To locate the pressure giving a density of 2.2 g/cm³ (within 0.1 g/cm³) for H5C9SClO (P-1), a series of r2SCAN+D4 calculations was run in the unnamed code. The grid of settings comprised 0, 2, 4 and 8 GPa only.

The initial setting was 0 GPa, giving 1.7 g/cm³. The result was too low. It is known that pressure raises the density. The search therefore moved to 4 GPa, and this run gave 2.0 g/cm³. A straight line through the last two runs reached the target at about 6.7 GPa. The nearest available setting was 8 GPa, which gave 2.2 g/cm³. The run at 8 GPa gave 2.2 g/cm³, which met the target of 2.2 g/cm³.

The table below lists the complete set of runs, ordered as they were carried out.

| pressure (GPa) | density (g/cm³) |
|---|---|
| 0 | 1.7 |
| 4 | 2.0 |
| 8 | 2.2 |